This section determines the biaxial strain in the (001) plane at which the mean nearest-neighbour distance of DyPtBi (half-Heusler) reaches 2.9355 Å, within 0.0009 Å. The question is answered by calculations with PBE in the unnamed code. For this purpose, computations are limited to the values -1, -0.5, 0, +0.5 and +1 %.

The search begins at -0.5 %, where the result is 2.9330 Å.

The result so far is too low. The relation that stretching a crystal usually moves its atoms apart determines the side on which the search continues, and the calculation at 0 % yields 2.9352 Å.

The value falls within the accepted tolerance, which brings the search to an end after two runs.